Selecting one of the films that contain arsenic by its ionisation energy

The task: find, among 9 films that contain arsenic, one with an ionisation energy of 5.58 eV, to within 0.02 eV. Each candidate is calculated separately with LDA in Quantum ESPRESSO. We already know the band gap of every candidate from earlier calculations. Here they are.

| candidate | crystal structure | film | band gap (eV) |
|---|---|---|---|
| Si15As2N18(0001) | – | 7 Å, As at the surface | 1.196 |
| Hg2AsI(11-20) | R3m | 4.5 Å | 1.942 |
| Ga3As2P(10-10) | – | 10 Å, P at the surface | 1.111 |
| ZnSiAsP(11-20) | R3m | 3.8 Å | 1.360 |
| Zn2AsBr(11-20) | R3m | 6.1 Å | 1.389 |
| In3As2N(11-20) | P3m1 | 4.0 Å | 1.441 |
| AlGaInAs3(11-20) | P3m1 | 4.1 Å | 1.585 |
| In3AsP2(100) | Imm2 | 6.3 Å | 0.388 |
| BaZn2As2(010) | Pnma | 6.3 Å | 0.514 |

For films that contain arsenic, a larger band gap mostly means a higher ionisation energy. We use this to choose the next candidate.

We calculate Ga3As2P(10-10) first. It gives 5.37 eV.

Below the target. Next candidate: Zn2AsBr(11-20), with a larger band gap of 1.389 eV. Result: 5.59 eV.

So this is the crystal we were looking for.